Goal: find the strain along [0001] under uniaxial stress that brings the transverse strain of Ta3AlC2 (P6_3/mmc) to 0.857 % within 0.070 %, using LDA calculations in VASP. Only the following settings can be run: -3, -1.5, +1.5 and +3 %.

At -1.5 % the result is 0.383 %. Status: the value is too low. From physics, a crystal that is stretched in one direction usually shrinks across it. I therefore ran -3 % next, which returned 0.852 %. That is within tolerance, so I stopped there.